**Screening crystals of space group C2/m by lattice parameter a**

Task: among 8 crystals of space group C2/m, find one with a lattice parameter a of 11.349 Å, within 0.200 Å. Each candidate is calculated separately with HSE06+D3(BJ) in the unnamed plane-wave code. Below, the known mean atomic mass of each candidate is listed:

```
candidate  mean atomic mass (u)
Ga2Se2S3                  56.22
Nb2O5                     37.97
H4C9N2O                    9.76
GaS                       50.89
Ga2S5                     42.82
Ga2SeS4                   49.52
TeH4C9N2                  16.73
GaSe                      74.35
```

To pick the next candidate, we use a trend seen in earlier results for crystals of space group C2/m: a higher mean atomic mass mostly comes with a larger lattice parameter a.

1. The first candidate is Ga2S5, with a lattice parameter a of 11.708 Å.
2. With the value above the target, Nb2O5 is chosen for its lower mean atomic mass of 37.97 u. It yields 12.793 Å.
3. The result for Nb2O5 moved away from the target, against the rule of thumb, so mean atomic mass is not all that counts. The search goes on. With the value above the target, TeH4C9N2 is chosen for its lower mean atomic mass of 16.73 u. It yields 11.248 Å.

That is within the tolerance, so this crystal is the answer, found after three runs.